This search looks for the pressure that brings the band gap of AlBN2 (Pmm2) to 3.00 eV, with a tolerance of 0.01 eV, using r2SCAN+D3(BJ) calculations run in GPAW. The available settings for this search are 0, 1, 2 and 4 GPa, so the answer has to be taken from these alone.

A first calculation at 0 GPa gives a value of 2.96 eV. Since the value from the first run is too low and that run already used the end of the range, every remaining candidate lies on one side. The next candidate, 1 GPa, gives 3.00 eV. The search is therefore complete after two runs.